The search covers 13 crystals that contain manganese, with the goal of a volume per atom of 12.1 Å³ to within 0.3 Å³. Candidates are calculated one by one with r2SCAN as implemented in VASP 6.6.1. The table lists each candidate together with its mean atomic mass, which is already known.

```
candidate            mean atomic mass (u)
Mn4Fe8Co3Ni (I4mm)                     56
MnFe2NiPt2 (P4/mmm)                   103
MnFe2O4 (spinel)                       33
MnHgTe2 (Cm)                          128
MnCd (CsCl type)                       84
MnCoNi3Pd3 (P-4m2)                     76
MnAlCo2 (P4/mmm)                       50
Mn2SeSO8 (Amm2)                        29
MnGa4 (Im-3m)                          67
MnCr2S4 (spinel)                       41
MnCo (WC type)                         57
MnNiRhPb (F-43m)                      106
MnFeBi2O6 (R-3)                        62
```

Earlier results for crystals that contain manganese indicate that the mean atomic mass and the volume per atom mostly rise together. Candidates with a higher mean atomic mass are therefore expected to have a larger volume per atom.

Starting with MnCo, the search obtains a volume per atom of 10.1 Å³. The value falls short of the target. The next choice is MnGa4, which has a higher mean atomic mass of 67 u, and the calculation gives 17.1 Å³. The last two results, joined by a straight line, indicate a mean atomic mass of about 60 u. The next candidate is therefore MnFeBi2O6, whose mean atomic mass of 62 u is closest, and the calculation gives 11.9 Å³. This crystal meets the target of 12.1 Å³ within the tolerance, and the search ends after three runs.